# Searching crystals that contain antimony for a target minimum direct gap

The goal is to find, among 8 crystals that contain antimony, one with a minimum direct gap of 3.9 eV ± 0.1 eV. Each candidate is calculated with PBE in the unnamed code.

The table lists the formation energy of each candidate, taken from earlier calculations.

```
candidate        formation energy (eV/atom)
Al4SbAsP2 (Pm)                        −0.42
Y2Ni2BiSb (R3m)                       −0.80
Ba2LaSbO6 (R-3)                       −2.59
K4VSbO6 (P3)                          −1.69
Y2TaSbO8 (Cm)                         −2.72
BiSbSe3 (Pnma)                        −0.31
KSbSe2 (P2/c)                         −0.71
Al5Sb2P3 (R3m)                        −0.37
```

In earlier results for crystals that contain antimony, the minimum direct gap is mostly smaller where the formation energy is higher. The search relies on this within these crystals. The first candidate is Y2Ni2BiSb, with a minimum direct gap of 1.0 eV. That is too low, so a crystal with a lower formation energy comes next: Ba2LaSbO6, with a formation energy of −2.59 eV/atom. It gives 3.8 eV. This crystal meets the target of 3.9 eV within tolerance, so the search stops.